# Which biaxial strain in the (0001) plane yields the wanted mean nearest-neighbour distance for NbMoS4 (P-6m2)

Task: find the biaxial strain in the (0001) plane at which the mean nearest-neighbour distance of NbMoS4 (P-6m2) reaches 2.4711 Å, within 0.0010 Å. Calculations with GFN1-xTB in tblite 0.8.0 answer this. The available settings are 0, +1, +2 and +3 %, and nothing in between can be run.

At 0 %, the first result is 2.4459 Å. Because stretching a crystal usually moves its atoms apart, a value that is too low calls for a move toward +1 %. There the result is 2.4537 Å. From the last two runs, a linear estimate gives roughly +3.2 %. +3 % is the nearest setting on offer, and it yields 2.4709 Å. This lies within the tolerance. Done in three runs.

The table gives every run, in order of execution.

| strain (%) | mean nearest-neighbour distance (Å) |
|---|---|
| 0 | 2.4459 |
| 1 | 2.4537 |
| 3 | 2.4709 |